The task here is to find the biaxial strain in the (001) plane that brings the mean nearest-neighbour distance of HfTi3N2 (Pmn2_1) to 2.1139 Å, with a tolerance of 0.0020 Å. The answer comes from calculations with r2SCAN using VASP. Calculations are available only at the following settings: -2.4, -1.2, 0, +1.2 and +2.4 %.

At 0 %, the first calculation gives 2.1033 Å. The value so far is too low. Since stretching a crystal usually moves its atoms apart, the next setting should lie on the side this indicates, so we try +2.4 %. It gives 2.1141 Å. This meets the target. At +2.4 % the value is 2.1141 Å, and the search took two runs.